At what pressure does the lattice parameter c of Si3Ge2 (Cm) come to 9.4958 Å, within 0.0050 Å? This is answered by calculations with MACE-MPA-0, carried out in MACE. Within this data set, results can only be looked up at 0, 1, 2 and 3 GPa.

The first setting tried is 0 GPa, and the result is 9.6069 Å. The value so far is too high. Since pressure usually shortens the lattice parameters, the next run uses 1 GPa, which gives 9.5678 Å. Drawing a straight line through the last two results puts the target near 2.8 GPa. The closest setting that can be used is 3 GPa, and it gives 9.4979 Å. Since this falls within the tolerance, the search is complete.